### Finding the share of In replaced by Sc that gives LaInO3 (Pnma) the wanted lattice parameter c

The aim was to find the share of In replaced by Sc at which LaInO3 (Pnma) has a lattice parameter c of 5.732 Å, to within 0.004 Å, using PBE calculations in SIESTA. Calculations are available only at 0, 25, 50, 75 and 100 %, so the answer is limited to these settings.

A first calculation at 50 % yields 5.752 Å.

This is too high, and since one run does not show which way to go, we made a second run at 0 %, which gives 5.797 Å.

By a linear estimate from the last two results the target lies near 72 %, so the next run was at 75 %, the closest available, giving 5.731 Å.

This is within the tolerance, which ends the search after three runs.

All of these runs are collected in the following table in the order in which they were carried out.

| share replaced (%) | c (Å) |
|---|---|
| 50 | 5.752 |
| 0 | 5.797 |
| 75 | 5.731 |